For ZrTiSe4 (P-4m2), we want a density of 5.790 g/cm³ (within 0.010 g/cm³) and ask which pressure gives it. Calculations with PBEsol in VASP 6.6.1 were used to find out. Only the settings 0, 1, 2 and 3 GPa were possible for the runs.

We started at 0 GPa and got 5.728 g/cm³. Our current value is too low. From physics we expect that pressure raises the density. Following that, we chose 2 GPa, and it gave 5.857 g/cm³. A linear estimate based on the last two runs gives about 1.0 GPa. We ran 1 GPa, as close to that as possible, and obtained 5.794 g/cm³. This is close enough to 5.790 g/cm³, and we are done after three runs.